# The volume per atom of crystals that contain germanium and the search for a prescribed value

One of 13 crystals that contain germanium with a volume per atom of 35.492 Å³, within a tolerance of 0.500 Å³, is sought. The candidates are calculated in turn with PBE+D3(BJ), using the unnamed code. The following table gives the mean atomic mass of the candidates, which is available before any calculation is made.

```
candidate,structure,mean atomic mass (u)
SiGeSe2S2,P2_1/m,54
GeSnSe4,P-3m1,85
Ge3SeS5,P3m1,51
Mg2HgGeO4,R3m,48
Si3GeO8,C2/m,24
GeO2,I-42d,35
ScInGeS,P3m1,66
SiGeP2,Cm,41
Cd2Ge2P3Cl3,C2/m,57
SiGe2SnSe4S4,Pm,61
La3YGe2I4,Pm,116
GeS2,Ibam,46
Ge5Se3S7,P3m1,55
```

Among crystals that contain germanium, earlier results indicate that the volume per atom is mostly larger where the mean atomic mass is higher. The candidates are selected with this in mind.

The calculation is first performed for Mg2HgGeO4, yielding a volume per atom of 12.476 Å³.

To raise the result, a crystal with a higher mean atomic mass is required, and GeSnSe4, with 85 u, is selected. It gives 23.756 Å³.

This result is too low, so a crystal with a higher mean atomic mass is taken next: La3YGe2I4, with a mean atomic mass of 116 u. It gives 35.299 Å³.

The target of 35.492 Å³ is met within the tolerance, and the search among the crystals ends here.